# Finding the number of layers that gives As (Cmce) a chosen band gap

Using r2SCAN+D3(BJ) in VASP 6.6.1, we look for the number of layers that brings the band gap of As (Cmce) to 0.39 eV, within 0.04 eV. The runs can only be made at the following settings: 1, 2, 3 and 5 layers.

The first run, at 2 layers, gives 0.61 eV. This is too high, and a single run does not show which way to go. So a second run is made at 5 layers. It gives 0.24 eV. Since the results at 2 layers and 5 layers lie on either side of the target, we try 3 layers, which lies between them. This gives 0.41 eV. With this result close enough to 0.39 eV, the search ends after three runs.